Our task is to find, among 16 films that contain selenium, a crystal with an ionisation energy of 4.800 eV, within 0.070 eV. Each candidate is calculated in turn with PBE, using GPAW 26.7.0.

Before starting, we list the mean nearest-neighbour distance of each candidate, which is known from earlier calculations.

```
candidate         crystal structure                     film  mean nearest-neighbour distance (Å)
ZnGeSeC(11-20)                  R3m                    5.3 Å                                 2.00
Bi2Se3(001)                    Pnma                   11.4 Å                                 2.74
AlAgTeSe(010)                    Cc                   13.2 Å                                 2.54
NaLiSe(110)                       –  10 Å, Li at the surface                                 2.74
BiSeI(010)                     Pnma                    4.2 Å                                 2.75
Ca2TeSe(11-20)                 R-3m                    8.7 Å                                 2.92
SnPb2SeS2(11-20)               P3m1                    4.3 Å                                 2.70
BaSe(001)                 rock salt                   16.7 Å                                 3.29
TlBiSeS(100)                   C2/m                   22.6 Å                                 2.95
Rb2Se(111)             antifluorite                    4.6 Å                                 3.51
In2SeS2(100)                     C2                    9.9 Å                                 2.54
ZnCd2SeS2(11-20)               P3m1                    8.3 Å                                 2.44
Zn3Se2S(110)                      –   12 Å, S at the surface                                 2.39
GeSnSe2(11-20)                  R3m                    4.1 Å                                 2.66
MgZn2SeS2(100)                I-4m2                    4.0 Å                                 2.32
ZnHg2SeS2(11-20)               P3m1                    6.2 Å                                 2.45
```

Earlier results for films that contain selenium show that those with a larger mean nearest-neighbour distance mostly have a lower ionisation energy, and this guides our choice among the candidates.

The search opens with TlBiSeS(100), whose calculated ionisation energy is 4.191 eV. Since the value is too low, the search turns to a smaller mean nearest-neighbour distance, choosing GeSnSe2(11-20) (2.66 Å). It gives 4.840 eV. The result lies close enough to the target of 4.800 eV, and this crystal is therefore the one sought.